## Screening formation energies of crystals of space group Pmm2

Using PBE in VASP, candidates from 9 crystals of space group Pmm2 are calculated one after the other until one has a formation energy within 0.04 eV/atom of -0.18 eV/atom. The mean atomic mass of each candidate is already known and is listed below.

<table>
<tr><th>candidate</th><th>mean atomic mass (u)</th></tr>
<tr><td>Co2Ni2As3P</td><td>61.37</td></tr>
<tr><td>NiAg5Sn2</td><td>104.43</td></tr>
<tr><td>Ti2TaNbSi8</td><td>49.52</td></tr>
<tr><td>TiSnPb2S6</td><td>77.33</td></tr>
<tr><td>Nb3VP4</td><td>56.69</td></tr>
<tr><td>Al3GaAs2P2</td><td>45.31</td></tr>
<tr><td>YSc3Al2N6</td><td>30.15</td></tr>
<tr><td>GaCuAg5Sn</td><td>98.92</td></tr>
<tr><td>InAg6Bi</td><td>121.38</td></tr>
</table>

Among crystals of space group Pmm2, a higher mean atomic mass has mostly gone with a higher formation energy in earlier results, so the choice is made with that in mind. First candidate: Nb3VP4, with a formation energy of -0.95 eV/atom. Since this falls short, a candidate with a higher mean atomic mass is chosen: NiAg5Sn2 (104.43 u), which returns 0.02 eV/atom. A linear estimate from the last two results places the target near a mean atomic mass of 94.59 u. The closest remaining candidate is GaCuAg5Sn (98.92 u), which gives 0.01 eV/atom. Above target, so the next pick is TiSnPb2S6, whose mean atomic mass, 77.33 u, is lower. Result: -0.59 eV/atom. No crystal found for the target of -0.18 eV/atom. According to the guiding rule and the results collected, a suitable crystal would have its mean atomic mass somewhere from 77.33 u to 98.92 u. None of the remaining untried candidates has a mean atomic mass in that window. Closest was GaCuAg5Sn, at 0.01 eV/atom.